Calculations with PBEsol in VASP were used to find at which strain along [111] under uniaxial stress the uniaxial stress of InSb (rock salt) came to -0.03 GPa, within 0.01 GPa. The runs were restricted to the following settings: -1, -0.5, +0.5 and +1 %.

The first run, at -1 %, gave -0.10 GPa.
The result up to this point was too low. Because more stretching needs more tensile stress, the setting was changed to +0.5 %. This gave 0.01 GPa.
A linear estimate from the last two runs gave about -0.05 %, and the calculation was therefore made at -0.5 %, the nearest setting, yielding -0.03 GPa.
This lay within the tolerance, and no further settings were tried.